The target is a volume per atom of 11.761 Å³ for Ni2Cu3Ag (Pm), within 0.030 Å³. The setting to vary is biaxial strain in the (001) plane. Each run uses PBEsol in GPAW. The settings at which a calculation may be performed are restricted to -1.2, 0, +1.2 and +2.4 %.

The first run is at 0 %. It gives 11.954 Å³. So far the result was too high. It is known that stretching a crystal usually gives it more volume. That pointed to −1.2 % as the next setting. The run gave 11.778 Å³. This is within the tolerance. The search ends here.